At which strain along [1-100] under uniaxial stress does the Fermi velocity of LiTiO2 (R-3m) reach 4.614 ×10⁵ m/s, within 0.020 ×10⁵ m/s? Calculations with PBEsol in Quantum ESPRESSO answer this. Only the settings -1.6, -0.8, 0, +0.8 and +1.6 % are available for runs.

The search starts at 0 % with a result of 4.548 ×10⁵ m/s.

To find the direction from a result that is too low, a second run is made at +0.8 %, giving 4.444 ×10⁵ m/s.

A straight line through the last two runs reaches the target at about −0.51 %. The nearest available setting, −0.8 %, gives 4.627 ×10⁵ m/s.

That is close enough to 4.614 ×10⁵ m/s, and no further runs are made.